This section searches 10 crystals of four elements for a crystal with a maximum atomic spin moment of 3.5 μB, to within 0.2 μB. Each candidate in turn is calculated in CP2K 2026.2 with LDA. Before these calculations, all structures were relaxed with rev-vdW-DF2. Earlier calculations give the density of states near the Fermi level of each candidate, as listed in the following table.

| candidate | structure | DOS within 0.2 eV of the Fermi level (states/eV per atom) |
|---|---|---|
| Mo2GeSnTe6 | R3 | 1.3 |
| CrBiS2Br2 | Pmm2 | 0.3 |
| Cr2PIBr2 | Pmm2 | 0.3 |
| TiMnS2Br2 | Pmm2 | 0.6 |
| MnCrP2S6 | C2 | 0.3 |
| TiMoTe2S2 | P-6m2 | 0.7 |
| VGe2SbTe5 | P3m1 | 0.4 |
| MnInPCl | R3m | 0.6 |
| CoNiBi2O6 | P4mm | 0.7 |
| VMnBr2N2 | P-6m2 | 0.5 |

Earlier results for crystals of four elements show that those with a higher density of states near the Fermi level mostly have a smaller maximum atomic spin moment. This trend guides the choice of candidates.

1. We begin with TiMoTe2S2, which gives 0.2 μB.
2. Since the value falls short of the target, the search moves to CrBiS2Br2, whose density of states near the Fermi level of 0.3 states/eV per atom is lower. Its result is 3.3 μB.

With this result inside the tolerance, the search among the crystals stops here.